Determination of the pressure that sets the Debye temperature of LiH (rock salt)

At which pressure does the Debye temperature of LiH (rock salt) come to 1416.72 K, to within 20.00 K? Calculations with PBEsol in VASP are used to find out. Settings other than 0, 5, 10 and 20 GPa cannot be run.

A first calculation at 0 GPa yields 1203.31 K.

The first run used a setting at one end of the range, and its result was too low. Only settings on one side of it remain, so 10 GPa is run next. It gives 1402.84 K. This is within the tolerance, and the search ends.